Among 11 crystals of space group C2/m, we look for one with a maximum zone-centre phonon frequency without LO shift of 434.27 cm⁻¹, to within 5.00 cm⁻¹. Candidates are calculated one after another with EAM in LAMMPS. The following table lists the mean atomic mass of the candidates, which is known beforehand.

```
candidate   mean atomic mass (u)
Fe4NiPd2Pt                 86.25
Ti3Mo4                     75.34
FeCo6Pt7                  126.79
Fe4Ni                      56.41
Ta2WMo2                   147.53
Al3Cu                      36.12
Fe2CoNi4Pd                 63.98
Co2NiPt                    92.91
Ni4Pt                      85.97
Ni5Pt                      81.42
NiCu2Pt                    95.22
```

For crystals of space group C2/m, earlier results indicate that the maximum zone-centre phonon frequency without LO shift is mostly lower where the mean atomic mass is higher. The choice of candidates follows this trend.

We start with Ti3Mo4. The result is 301.93 cm⁻¹.

The last result is too low, so the next candidate has a lower mean atomic mass: Al3Cu, with 36.12 u. It gives 435.07 cm⁻¹.

The result is within the tolerance, so this is the crystal that was looked for.